The aim here is to find the biaxial strain in the (10-10) plane for which Zr2Nb4C3N3 (P3m1) has a strain normal to the plane of 1.43 %, within 0.10 %, using PBE calculations in GPAW 26.7.0. Runs are limited to -2.4, -1.2, +1.2 and +2.4 %, and no intermediate settings are available.

Starting at +1.2 %, we obtain -0.69 %. Physically, a crystal that is stretched in a plane usually gets thinner across it. As the value so far is too low, the next run was made with -2.4 %, which yields 1.47 %. With this, the target of 1.43 % is met within the tolerance, and the search stops here. Interpolated between the calculated points, 1.43 % is reached at about -2.33 %.